# Finding the biaxial strain in the (001) plane that gives MnGeO4 (Cmmm) the wanted volume per atom

We looked for the biaxial strain in the (001) plane at which the volume per atom of MnGeO4 (Cmmm) comes to 10.019 Å³, give or take 0.020 Å³. All runs were done with PET-OMat-S in UPET. The available runs cover -1, 0, +1 and +2 %, and nothing in between or beyond.

The first run, at 0 %, gives 9.719 Å³. The value so far is too low. Since stretching a crystal usually gives it more volume, the next setting to try is +1 %, which gives 9.862 Å³.

From the last two runs, a linear estimate gives roughly +2.1 %. The next run is at +2 %, the nearest available, and gives 10.010 Å³. This is close enough to the target of 10.019 Å³, and the search ends after three runs.